**Searching over the biaxial strain in the (001) plane for a target minimum direct gap in HfNF (P-1)**

We look for the biaxial strain in the (001) plane that brings the minimum direct gap of HfNF (P-1) to 3.08 eV, with a tolerance of 0.01 eV, using PBE calculations in VASP. The runs are restricted to -1, 0, +1 and +2 %, and no other settings can be used.

A first run at 0 % yields 3.02 eV. Since the value is too low and one run cannot indicate the direction, we try +1 % next. This gives 2.97 eV. A linear estimate from the last two runs puts the target at about -1.2 %. The nearest setting we can use is -1 %, giving 3.08 eV. This is within the tolerance, so the search stops here.